**Controlling the volume per atom of NaHg2 (P6/mmm) by biaxial strain in the (0001) plane**

The question is at which biaxial strain in the (0001) plane the volume per atom of NaHg2 (P6/mmm) reaches 25.54 Å³, within 0.05 Å³. Calculations with PBE in VASP answer it. Calculations are available only at -1, 0, +1 and +2 %, so the answer must be chosen from these settings.

At 0 %, the starting point, the result is 25.91 Å³. It is known that stretching a crystal usually gives it more volume. The present value is too high, so the search moves to -1 % and obtains 25.53 Å³. This agrees with the target of 25.54 Å³ within the tolerance, so the search ends after two runs.